Finding the biaxial strain in the (0001) plane that gives Mo2Te3Se (P3m1) a set minimum direct gap

At which biaxial strain in the (0001) plane does Mo2Te3Se (P3m1) reach a minimum direct gap of 0.645 eV, within 0.010 eV? LDA calculations in Quantum ESPRESSO 7.5 answer this. The geometries come from an earlier relaxation with rev-vdW-DF2. The calculations can be run at -1.2, 0, +1.2 and +2.4 % and at no other setting.

A first run at 0 % yields 0.828 eV. Too high, so a probe at +1.2 % follows and gives 0.728 eV.

A straight line through the last two runs reaches the target near +2.2 %. The nearest available setting, +2.4 %, gives 0.641 eV. The result is close enough to 0.645 eV, so the search is complete after three runs.